Calculations with MACE-MPA-0 in MACE serve to find the biaxial strain in the (001) plane at which the mean nearest-neighbour distance of GaAlP2 (P-4m2) equals 2.391 Å within 0.001 Å. No settings other than 0, +0.5, +1 and +1.5 % were accessible to the calculations.

At 0 %, the first run yields 2.380 Å. Since stretching a crystal usually moves its atoms apart and the present value is too low, +1 % is the natural next setting. It yields 2.387 Å. A linear estimate from the last two runs puts the target near +1.57 %. The closest setting available is +1.5 %, which gives 2.391 Å. This is close enough to the target, and three runs suffice.